# Searching over the pressure for a wanted lattice parameter c in FeNiPd2 (P2/m)

At which pressure does the lattice parameter c of FeNiPd2 (P2/m) reach 4.6107 Å, within 0.0040 Å? Calculations with vdW-DF-C09 in SIESTA should answer this. Calculations can be done at 0, 4, 8 and 12 GPa and at no other setting.

We start at 4 GPa and get 4.5677 Å.
We are too low at the moment. Since pressure usually shortens the lattice parameters, 0 GPa is the sensible next step. It comes out at 4.6127 Å.
That is within the tolerance, so the search stops here.